Using WC in Elk 10.4.9, we calculate the band gap of 13 crystals that contain sulfur one by one until a value of 1.47 eV, within 0.10 eV, is found. The crystal structures had been relaxed with r2SCAN before these calculations. For all candidates, the mean atomic mass is known in advance, as given in the following table.

```
candidate,structure,mean atomic mass (u)
AlWS4,Cmmm,56.51
CuSiSbS,R3m,61.36
Cd2Pb2TeSeS2,Amm2,113.74
CdZnS2,P-4m2,60.48
MgCdSeS,Pmm2,61.94
SiS2,I-42d,30.74
BeCdSeS,Pmm2,58.11
Hg5SeS4,I-4m2,121.02
Cd4Se3S,P-43m,89.83
ZnCd3S4,P-43m,66.36
Hg2TeS,P4/mmm,140.21
YCuS2,P-4m2,54.14
Rb2Li2SeS,P4mm,49.31
```

The choice of the next candidate follows a tendency seen in earlier results for crystals that contain sulfur, where a higher mean atomic mass mostly goes with a smaller band gap. The search begins with Hg5SeS4. Its band gap is 0.00 eV. With the result below the target, we continue with ZnCd3S4, whose mean atomic mass is lower at 66.36 u. It gives 1.11 eV. A linear estimate from the last two results places the target near a mean atomic mass of 48.63 u. The closest remaining candidate is Rb2Li2SeS (49.31 u), which yields 2.48 eV. The last two results define a straight line that reaches the target at a mean atomic mass of about 61.88 u. The nearest candidate still available is MgCdSeS, with 61.94 u, and its result is 1.49 eV. With 1.49 eV, MgCdSeS meets the target, so four runs were needed in total.